The question was which of 8 crystals that contain tungsten has a minimum direct gap of 1.037 eV, within 0.030 eV. The minimum direct gap was calculated with LDA (VWN) in FLEUR, for one candidate at a time. The crystal structures had been relaxed with PBE+D3(BJ) before these calculations were made.

Below, each candidate is given with its mean atomic mass, which was known in advance.

```
candidate          mean atomic mass (u)
WS2 (R3m)                            83
WSeS (R3m)                           98
W3MoTe2Se6 (Pmm2)                   115
WS2 (P6_3/mmc)                       83
WMoSe4 (Pmma)                        99
WMoSe3S (Cm)                         91
WMoS4 (P-3m1)                        68
WSeS (P-3m1)                         98
```

Among crystals that contain tungsten, earlier results indicate that the minimum direct gap is mostly smaller where the mean atomic mass is higher. This served as a guide in the search. The first calculation was done for WS2 (P6_3/mmc) and gave a minimum direct gap of 1.809 eV. The result exceeded the target, and W3MoTe2Se6, whose mean atomic mass was 115 u, was chosen for its higher mean atomic mass. It gave 0.826 eV. Too low, so the search moved to a lower mean atomic mass, choosing WMoSe4 at 99 u. It gave 1.023 eV. This crystal is therefore the one that was looked for, and the search was ended there.